The goal is the share of Mo replaced by Nb at which MoN (NiAs type) has a density of states near the Fermi level of 0.31 states/eV per atom, to within 0.01 states/eV per atom. Runs use PBEsol in the unnamed plane-wave code. Runs are restricted to 0, 33.3, 50, 83.3 and 100 %, and no other settings can be requested.

A first run at 83.3 % yields 0.34 states/eV per atom. The result lies above the target. To find the direction, a second run at 33.3 % follows, giving 0.44 states/eV per atom. A straight line through the last two runs reaches the target at about 98 %. The nearest available setting is 100 %, which gives 0.31 states/eV per atom. The run at 100 % gives 0.31 states/eV per atom, which meets the target of 0.31 states/eV per atom. In total this needed three runs.